The question is which of 14 crystals of space group P-4m2 has a volume per atom of 21.2 Å³, within 0.8 Å³. The volume per atom is calculated with r2SCAN+rVV10 in VASP 6.6.1, one candidate at a time. The following table lists the candidates with their previously known mean atomic masses.

```
candidate  mean atomic mass (u)
AlBiSb2                     120
HfSiC2                       58
Zn2SeS                       60
Zn2TeSe                      84
HgCdSe2                     118
AlInP2                       51
B2AsN                        28
SiGe2Sn                      73
Al2SbP                       52
LiAlBr4                      59
Si2GeC                       35
NbAlO4                       31
Zn2TeS                       73
Cd2SeS                       84
```

For crystals of space group P-4m2, earlier calculations indicate that the volume per atom is mostly larger where the mean atomic mass is higher. The search made use of this.

The first candidate is Cd2SeS, whose volume per atom comes out as 26.8 Å³. Since the value exceeds the target, the next candidate is Zn2SeS, whose mean atomic mass is lower at 60 u. Its result is 20.9 Å³. This crystal is therefore the one that was sought, and the search ended there.